## Screening of crystals of three elements for shear modulus

Which of 9 crystals of three elements has a shear modulus of 178.88 GPa, within 3.00 GPa? The shear modulus is calculated for one candidate at a time with PET-MAD-S 1.6 in UPET.

The volume per atom of each candidate, known from earlier calculations, is listed below.

| candidate | volume per atom (Å³) |
|---|---|
| Al5GaP6 (P31m) | 20.54 |
| BaSbH (R3m) | 30.25 |
| Ga4P3F3 (C2) | 16.96 |
| Hf2Ti3C5 (R-3m) | 11.15 |
| Ga2CS (R-3m) | 13.06 |
| HgGeBi2 (P3m1) | 35.93 |
| MgIn2As2 (R-3m) | 24.84 |
| ScIrAs (P-62m) | 16.39 |
| Al2CuAg2 (Immm) | 15.45 |

For crystals of three elements, earlier results indicate that the shear modulus mostly falls as the volume per atom rises: a larger volume per atom usually means a lower shear modulus. This informs the selection.

Starting with MgIn2As2, the result is 25.60 GPa.

Since the value is too low, Ga2CS follows, with its smaller volume per atom of 13.06 Å³. The result is 83.16 GPa.

To raise the result, Hf2Ti3C5, with a smaller volume per atom of 11.15 Å³, is calculated next: 178.23 GPa.

This meets the target of 178.88 GPa within the tolerance, so the crystal is the one looked for.